For SiO2 (C2), the biaxial strain in the (001) plane is sought that gives a volume per atom of 16.56 Å³ to within 0.05 Å³. Each setting is evaluated with Vashishta in LAMMPS. Runs can be carried out at -4.5, -3, -1.5 and 0 %, and at no other settings.

At -3 %, the initial calculation yields 16.18 Å³.

As the result is too low and stretching a crystal usually gives it more volume, the search moves to 0 %. That run gives 16.89 Å³.

A linear estimate based on the last two results gives about -1.4 %. At -1.5 %, the nearest available setting, the value is 16.54 Å³.

Since the target of 16.56 Å³ is met within the tolerance, the search stops here.